Exercise: search 12 crystals that contain lead for a band gap of 1.98 eV. The tolerance is 0.08 eV. We calculate one candidate at a time with PBEsol in the unnamed plane-wave code. Earlier calculations give the mean nearest-neighbour distance of each candidate. The table below lists these values.

```
candidate	structure	mean nearest-neighbour distance (Å)
PbTiO3	cubic perovskite	2.1220
Ca3La3CdPb	R-3m	3.4765
KPbAs	P4_2/mmc	2.9629
LuNbPb2O6	Fm-3m	2.1820
Ba2Sn3PbO9	P4/mmm	2.2183
HfTiPb2N4	Cm	2.0324
SiGe4Sn2Pb	Pm	2.5457
ZrTiPb2O6	P4/mcc	2.1171
ZrHfTi2Pb4O12	I4mm	2.0618
Rb4MoPbCl12	R-3m	2.6985
TaFePb2O6	I4/m	2.1187
Ba2RuPbO6	P4/mmm	2.1876
```

We can use a trend found in earlier results for crystals that contain lead. In these crystals, the band gap is mostly smaller where the mean nearest-neighbour distance is larger. That guides our choice.

We start with PbTiO3. The calculation gives 1.57 eV. This is too low. So we choose a crystal with a smaller mean nearest-neighbour distance: HfTiPb2N4, with 2.0324 Å. It gives 1.96 eV. The tolerance is met. We have found the crystal after two runs.